I looked for a crystal among 13 crystals that contain barium whose volume per atom is 12.55 Å³ to within 0.30 Å³, computing one at a time with PBE+U in VASP 6.6.1. Known mean atomic mass of each candidate:

```
candidate,structure,mean atomic mass (u)
Ba3MnRh2O9,P6_3/mmc,54
Ba4In2Fe2O9,Fmmm,61
BaLa2FeO5,P4/mbm,61
Ba3SrNi4F16,Cm,43
Ba6MnCo3O12,C2,57
Ba2Sm2Fe4O11,Cmmm,51
Ba4Ni3F14,P-62m,47
Ba2CrSn2O8,P4bm,53
BaV6O16,Amm2,30
Ba4V6MoO16,Fmm2,45
BaGdGe,Pnma,122
Ba2SrVO5,I4/mcm,55
Ba2CaMoO6,Fm-3m,51
```

Among crystals that contain barium, those with a higher mean atomic mass have mostly had a larger volume per atom in earlier results. That guides which candidate to try. Ba4Ni3F14 goes first and gives a volume per atom of 15.68 Å³. Since the value is too high, the next candidate is Ba3SrNi4F16, whose mean atomic mass is lower (43 u). Result: 14.87 Å³. Above the target. A lower mean atomic mass is tried with BaV6O16 (30 u), which gives 11.90 Å³. Short answer: no hit. If the results so far and the search rule hold, the wanted crystal should have its mean atomic mass between 30 u and 43 u, and the untried candidates all lie outside that range. Closest result: BaV6O16 with 11.90 Å³.